The aim of this search is to find the biaxial strain in the (0001) plane at which the density of Sb2Te2Se (R-3m) reaches 6.42 g/cm³, within 0.01 g/cm³. Each run is a PBE+D3(BJ) calculation in VASP. No run can be made at settings other than -1.6, -0.8, 0, +0.8 and +1.6 %.

A first run is made at 0 %. It gives 6.47 g/cm³. The next setting follows from the fact that stretching a crystal usually lowers its density. Since the value so far is too high, the run is made at +0.8 %, and the result is 6.42 g/cm³. This meets the target: at +0.8 %, the result is 6.42 g/cm³. In total, two runs were needed.